Finding the share of S replaced by Se at which AlWS4 (Cmmm) reaches a target volume per atom

Question: at which share of S replaced by Se does the volume per atom of AlWS4 (Cmmm) reach 18.7 Å³, within 0.2 Å³? Calculations with PBEsol in the unnamed code answer it. Runs are possible only at 0, 25, 50, 75 and 100 %.

We start at 100 % and get 21.8 Å³. The opening run takes an extreme setting. Its value comes out too high, so only the settings on one side stay in play. Next is 50 %, which gives 20.1 Å³.

The last two runs, joined by a straight line, point to about 9 %. The next run, at 0 %, the nearest available setting, gives 18.6 Å³. This meets the target of 18.7 Å³ within the tolerance, and the search stops.